Elastic constant C11 as a selection criterion for crystals of space group R3m that contain phosphorus

An elastic constant C11 of 73.3 GPa, within 5.0 GPa, is the target of this search among 11 crystals of space group R3m that contain phosphorus. For each candidate, the elastic constant C11 is obtained from a separate PET-OMat-S calculation in UPET. Earlier calculations provide the formation energy for each candidate. These values are collected below.

<table>
<tr><th>candidate</th><th>formation energy (eV/atom)</th></tr>
<tr><td>AlGa4P3N2</td><td>-0.339</td></tr>
<tr><td>Ga5As4P</td><td>-0.342</td></tr>
<tr><td>Al5As4P</td><td>-0.505</td></tr>
<tr><td>Al8SbAs2P5</td><td>-0.497</td></tr>
<tr><td>Zr2Co2SbP</td><td>-0.838</td></tr>
<tr><td>BeGeAsP</td><td>-0.153</td></tr>
<tr><td>Ti2AlPt2P</td><td>-0.876</td></tr>
<tr><td>In5As4P</td><td>-0.229</td></tr>
<tr><td>Al5As2P3</td><td>-0.562</td></tr>
<tr><td>In4Sb2AsP</td><td>-0.133</td></tr>
<tr><td>ZnAlPS</td><td>-0.732</td></tr>
</table>

In earlier results for crystals of space group R3m that contain phosphorus, the elastic constant C11 is mostly lower when the formation energy is higher. The selection of candidates is based on this.

A first calculation is made for Zr2Co2SbP, yielding 249.4 GPa.

The last result exceeds the target. A candidate with a higher formation energy is therefore calculated: In4Sb2AsP (-0.133 eV/atom), which yields 72.2 GPa.

This crystal is therefore accepted as the one looked for, and the search is concluded.